**Identification of a crystal with a prescribed longitudinal speed of sound among crystals of three elements**

Which of 12 crystals of three elements has a longitudinal speed of sound of 3.08 km/s, to within 0.10 km/s, is determined by calculating one candidate after another with PET-OMat-S in UPET. The mean atomic mass of each candidate is already known and is listed in the following table.

| candidate | structure | mean atomic mass (u) |
|---|---|---|
| SrCaO2 | P4/mmm | 39.92 |
| Ga3Co2Ir | P4/mmm | 86.54 |
| HfTi5Ga4 | P4/m | 69.67 |
| AlSb2P3 | P-3m1 | 60.57 |
| Ni3P2Cl2 | C2/m | 44.13 |
| NiRuGe2 | P2_1/m | 76.26 |
| GaAg6Sn | P-6m2 | 104.46 |
| ZrMoH | Amm2 | 62.73 |
| LaAlO3 | R-3c | 42.78 |
| AlCo6P4 | P-6m2 | 45.86 |
| W3Mo5N8 | C2/m | 71.46 |
| ZnHgS2 | P3m1 | 82.52 |

For crystals of three elements, a higher mean atomic mass has been found in earlier results to go mostly with a lower longitudinal speed of sound, and the selection was guided accordingly.

The first candidate is Ga3Co2Ir, for which a longitudinal speed of sound of 4.94 km/s is obtained. This result is too high, so a crystal with a higher mean atomic mass is taken next: GaAg6Sn, with a mean atomic mass of 104.46 u. It gives 3.06 km/s. This crystal is thus the one sought, and no further candidates were calculated. In total, two runs were made.